I looked for a crystal with an effective hole mass of 0.73 mₑ, within 0.02 mₑ, among 12 crystals that contain tungsten, working through them one at a time with r2SCAN+D3(BJ) in GPAW 26.7.0.

Earlier calculations give the band gap for every candidate, and I have collected these in the following table.

<table>
<tr><th>candidate</th><th>structure</th><th>band gap (eV)</th></tr>
<tr><td>WMoSe4</td><td>P-6m2</td><td>0.998</td></tr>
<tr><td>WMoTe4</td><td>Cm</td><td>0.964</td></tr>
<tr><td>WMo2Se3S3</td><td>Cm</td><td>1.051</td></tr>
<tr><td>W3MoTeS7</td><td>Cm</td><td>1.027</td></tr>
<tr><td>WMoTeSe3</td><td>C2/m</td><td>0.820</td></tr>
<tr><td>WMo3Se2S6</td><td>Pm</td><td>0.963</td></tr>
<tr><td>WMo3Se4S4</td><td>P3m1</td><td>0.600</td></tr>
<tr><td>W3MoS8</td><td>R3m</td><td>1.085</td></tr>
<tr><td>W2Mo2Te5S3</td><td>Pm</td><td>0.734</td></tr>
<tr><td>WSeS</td><td>Cm</td><td>1.118</td></tr>
<tr><td>W2Mo2Se7S</td><td>Pm</td><td>0.990</td></tr>
<tr><td>W3MoTe2Se3S3</td><td>Pm</td><td>0.626</td></tr>
</table>

Earlier results for crystals that contain tungsten show that those with a larger band gap mostly have a smaller effective hole mass, and I used this to guide the choice.

My first choice was WMoTe4, and its effective hole mass turned out to be 1.35 mₑ. Being too high, the result pointed to a crystal with a larger band gap. That was WSeS, at 1.118 eV, with a result of 0.74 mₑ. This is therefore the crystal the search was meant to find, reached after two runs.